At which strain along [001] under uniaxial stress does the transverse strain of EuNb2O6 (P4/mmm) come to 0.267 %, within 0.050 %? We answer this with calculations using SevenNet-0 in SevenNet. Runs are possible only at -2, -1, +1 and +2 %, and the search therefore stays within this set.

The first run, at +1 %, gives −0.275 %. So far the value is too low. We know that a crystal that is stretched in one direction usually shrinks across it. The next run therefore uses −1 % and returns 0.266 %. The result meets the target of 0.267 % within the tolerance, so the search stops here.